At what biaxial strain in the (0001) plane does LiAlO2 (R-3m) have an in-plane stress of 3.39 GPa, within 0.50 GPa? PBEsol runs in Quantum ESPRESSO 7.5 are used to find out. At -1, -0.5, +0.5 and +1 % a run is possible, and at no other setting.

A first calculation at +0.5 % returns 2.46 GPa.

Current value: too low. It is known that more stretching needs more tensile stress. Accordingly, +1 % comes next and gives 4.77 GPa.

Between +0.5 % and +1 %, two neighbouring settings, the result passes 3.39 GPa. Neither is close enough. +0.5 % is nearest, with 2.46 GPa. By a straight line, the target would be reached at about +0.70 %.